Calculations with PBEsol in VASP 6.6.1 determine at which biaxial strain in the (100) plane the strain normal to the plane of SrSnO3 (Imma) comes to -1.37 % within 0.10 %. The available settings are limited to -2, -1, +1 and +2 %.

The search begins at -2 %, which gives 1.41 %. The current value is too high. Since a crystal that is stretched in a plane usually gets thinner across it, the next run uses +1 % and gives -0.67 %.

A linear estimate from the last two runs places the target near +2.0 %. We run the closest available setting, +2 %, and obtain -1.31 %. The result meets the target of -1.37 % within the tolerance, so the search stops after three runs.

The table that follows gives each run described above, in chronological order.

\begin{tabular}{lr}
\hline
strain (\%) & normal strain (\%) \\
\hline
-2 & 1.41 \\
1 & -0.67 \\
2 & -1.31 \\
\hline
\end{tabular}